# ScAlInN3 (P3m1): strain along [0001] under uniaxial stress required for a given minimum optical phonon frequency

For ScAlInN3 (P3m1), the strain along [0001] under uniaxial stress giving a minimum optical phonon frequency of 122.62 cm⁻¹, to within 0.70 cm⁻¹, was sought through a series of calculations with PBEsol in Quantum ESPRESSO. The available settings were limited to 0, +1, +2 and +3 %, and no runs were made at other values.

The run at +3 % came first and gave 117.67 cm⁻¹. The value from the first run was too low, and that run had already used a setting at the limit of the range. This left settings on one side only. The run with +1 % gave 126.79 cm⁻¹.

A straight line through the last two runs reached the target at about +1.9 %. The nearest available setting, +2 %, gave 122.30 cm⁻¹. The result lay within the tolerance around the target of 122.62 cm⁻¹, so no further run was made.